This entry records the search for a crystal, among 13 crystals that contain indium, with a formation energy of -0.564 eV/atom, within 0.070 eV/atom. The formation energy is calculated with SevenNet-0 in SevenNet 0.13.0, one candidate at a time.

The mean atomic mass of each candidate is already known and is listed below.

```
candidate           mean atomic mass (u)
Al2In4Sb5P (P3m1)                   96.1
GaInAs2 (P4/mmm)                    83.6
AlGaIn2N4 (Pm)                      47.8
InAlN2 (P3m1)                       42.5
ZnIn2S4 (spinel)                    60.5
In2TeS (R-3m)                       97.3
GaInO3 (Cm)                         46.5
La3In (Cu3Au type)                 132.9
MgIn2SnO6 (P-6m2)                   46.9
In3Ni2 (P-3m1)                      92.4
LiInO (C2/m)                        45.9
Al2GaInAsP3 (Cm)                    50.8
In2NiCu2Ag (P-6m2)                  87.2
```

In earlier results for crystals that contain indium, those with a higher mean atomic mass have, for the most part, a higher formation energy. The selection of candidates takes this into account.

The search begins with In2NiCu2Ag, for which the calculated formation energy is 0.087 eV/atom. Too high, so ZnIn2S4 is tried next, with a lower mean atomic mass of 60.5 u. Its result is -0.605 eV/atom. The result is within the tolerance, and the search ends with this crystal.